Looking through crystals that contain aluminium for a given mean nearest-neighbour distance

Among 10 crystals that contain aluminium, which one has a mean nearest-neighbour distance of 2.3829 Å to within 0.0090 Å? We calculate the mean nearest-neighbour distance with LDA+SOC in the unnamed plane-wave code, taking one candidate at a time. Before the search begins, the mean atomic mass is known for all candidates. The values are listed below.

\begin{tabular}{lr}
\hline
candidate & mean atomic mass (u) \\
\hline
Al2SeS (P-6m2) & 41.25 \\
Al4SbAs3 (P-43m) & 56.81 \\
AlCu3 (Cu3Au type) & 54.41 \\
Al2TeSe (P-6m2) & 65.13 \\
AlPt3 (I4/mcm) & 153.06 \\
AlPd3 (I4/mcm) & 86.56 \\
Zn3Al (Cu3Au type) & 55.78 \\
AlCu5Hg2 (Fmmm) & 93.24 \\
Al4TeSe2S (P3m1) & 53.19 \\
Al2AsP (P3m1) & 39.96 \\
\hline
\end{tabular}

The search is guided by a trend seen in earlier results for crystals that contain aluminium, namely that those with a higher mean atomic mass mostly also have a larger mean nearest-neighbour distance.

The search opens with Al4SbAs3, which gives 2.4757 Å.

Since the value is too high, we choose Al2AsP, which has a lower mean atomic mass of 39.96 u. The calculation yields 2.3773 Å.

With this value inside the tolerance, the search is complete after two runs, and this crystal is the one sought.